At which biaxial strain in the (0001) plane does the mean nearest-neighbour distance of AlGa2N3 (P3m1) reach 1.9203 Å, within 0.0020 Å? PBEsol calculations in Quantum ESPRESSO 7.5 answer this. You can run the calculation at -2, -1, 0, +1 and +2 %, but at no other setting.

The run at −1 % comes first and returns 1.9108 Å. So far the result is too low, and stretching a crystal usually moves its atoms apart. The search therefore moves to +1 % and obtains 1.9284 Å.

A straight line through the last two results points to roughly +0.1 %. We take 0 %, the nearest setting available, and get 1.9194 Å. The result is close enough to 1.9203 Å, and the search ends here.